# A target minimum direct gap among crystals that contain molybdenum

Which of 8 crystals that contain molybdenum has a minimum direct gap of 1.189 eV, within 0.020 eV? To find out, I calculated the minimum direct gap with PBE+D3(BJ) in VASP for one candidate after another. Earlier calculations give the formation energy for all candidates. I list them below.

```
candidate  structure  formation energy (eV/atom)
WMoS4          P-6m2                       -0.98
Mo3Te2S4          Cm                       -0.74
WMoTe2Se2       P3m1                       -0.37
WMo3Se2S6         Cm                       -0.91
W3MoS8         P-6m2                       -0.96
Nb2Mo2O11       R-3m                       -2.31
Mo2Te3Se        P3m1                       -0.35
Mo2SeS3        P-3m1                       -0.92
```

Earlier results show that, among crystals that contain molybdenum, a higher formation energy mostly goes with a smaller minimum direct gap. This guided which candidate I tried next. The first candidate was WMoS4. Its minimum direct gap came out as 1.545 eV. The result was above the target, so the next run was WMoTe2Se2, with its higher formation energy of -0.37 eV/atom. It gave 1.178 eV. The value is close enough to 1.189 eV, so this crystal is the one I wanted, found after two runs.